On the biaxial strain in the (100) plane required for a given band gap in TiO2 (Pbca)

The aim is to find the biaxial strain in the (100) plane at which TiO2 (Pbca) has a band gap of 2.370 eV, to within 0.010 eV. Calculations were carried out with PBEsol in VASP. The geometries were taken from an earlier relaxation performed with PBE. Results can be obtained at -1.5, 0, +1.5 and +3 %, but not at intermediate or further settings.

A first calculation at 0 % gives a value of 2.310 eV. As the value falls short of the target and the direction is not yet known, the next run is placed at +3 %. It gives 2.455 eV.

According to a straight line through the last two values, the target should be met at roughly +1.2 %. The run at +1.5 %, the nearest setting available, gives 2.376 eV. The value 2.376 eV obtained at +1.5 % satisfies the target, so no further runs are required.